### Search over share of Sr replaced by Ba for a target band gap of Sr2NbAlO6 (P4/mmm)

The aim was to find the share of Sr replaced by Ba at which the band gap of Sr2NbAlO6 (P4/mmm) reached 0.839 eV, within 0.007 eV. This was determined by calculations with r2SCAN in the unnamed plane-wave code. The calculations were restricted to 0, 25, 50, 75 and 100 %, and no other settings were available.

At 100 %, the initial calculation yielded 0.704 eV. Because the opening run sat at an extreme of the range and its result fell short of the target, the search continued from the one side left open. Setting 75 % was tried next and yielded 0.750 eV. A linear estimate from the last two runs placed the target near 27 %. The run was made at the closest available setting, 25 %, and gave 0.824 eV. The direction of the last step was correct, but the target had not yet been reached. A run at 0 % gave 0.857 eV. No available setting met the tolerance. The target, 0.839 eV, fell between the results at 0 % and 25 %, and of these 25 % came nearest, giving 0.824 eV. Linear interpolation between them suggested a setting of about 14 %.

The table below lists each of these runs in the order in which it was performed.

| share replaced (%) | band gap (eV) |
|---|---|
| 100 | 0.704 |
| 75 | 0.750 |
| 25 | 0.824 |
| 0 | 0.857 |